Adjusting biaxial strain in the (0001) plane to reach a given density in TaNbN2 (P-6m2)

The biaxial strain in the (0001) plane that brings the density of TaNbN2 (P-6m2) to 12.265 g/cm³ ± 0.040 g/cm³ is sought, using PBEsol in VASP 6.6.1. Calculations can be set up at -1.5, 0, +1.5 and +3 % and at no other settings.

Starting at 0 % gives 11.998 g/cm³. The current value is too low, and stretching a crystal usually lowers its density. The search therefore moves to −1.5 %. The result there is 12.262 g/cm³. This is close enough to 12.265 g/cm³. The search is complete.